The task is to find the biaxial strain in the (11-20) plane that brings the volume per atom of GaN (wurtzite) to 12.05 Å³ within 0.03 Å³. To this end, calculations were performed with PBE+D3(BJ) in CP2K. Only the settings 0, +1.2, +2.4 and +3.6 % are open to calculation in the present work.

The initial run was made at +3.6 % and produced 12.29 Å³. Because stretching a crystal usually gives it more volume, a value that is too high indicates which side of the range to pursue. The run at +1.2 % was chosen on that basis and yields 11.87 Å³. A linear estimate from the last two results places the target at about +2.2 %. The run was made at +2.4 %, the closest setting available, and yielded 12.07 Å³. The search is therefore complete, having required three runs in total.